**Which biaxial strain in the (001) plane gives Ge7Sn (Pmm2) the mean nearest-neighbour distance we want?**

For Ge7Sn (Pmm2), the aim is a mean nearest-neighbour distance of 2.5099 Å, within 0.0020 Å. The question is what biaxial strain in the (001) plane gets there, and PET-OMat-S calculations in UPET answer it. Runs are possible at -1.6, -0.8, 0, +0.8 and +1.6 %, and at no other settings.

At 0 %, the starting point, the result is 2.5204 Å. It is well established that stretching a crystal usually moves its atoms apart. Given that the current value is too high, -0.8 % is the natural next choice, and it yields 2.5093 Å.

That meets the target within the tolerance, so no further runs are needed. Strictly, interpolation between the runs suggests 2.5099 Å is hit at about -0.757 %.